The task is to find the strain along [100] under uniaxial stress at which the density of InPb4Te5 (I4/mmm) reaches 8.12 g/cm³, within 0.01 g/cm³. We answer this with PBEsol calculations in the unnamed plane-wave code. The workflow can run calculations only at -3, -2, -1 and 0 %.

A first run at 0 % yields 8.03 g/cm³. The current value is too low. Since stretching a crystal usually lowers its density, the next setting has to lie on the side that corrects this, which is -1 %. It gives 8.06 g/cm³. A linear estimate based on the last two runs points to about -3.0 %. At -3 %, the closest setting available, we obtain 8.12 g/cm³. That is close enough to 8.12 g/cm³ to fall within the tolerance, and the search stops after three runs.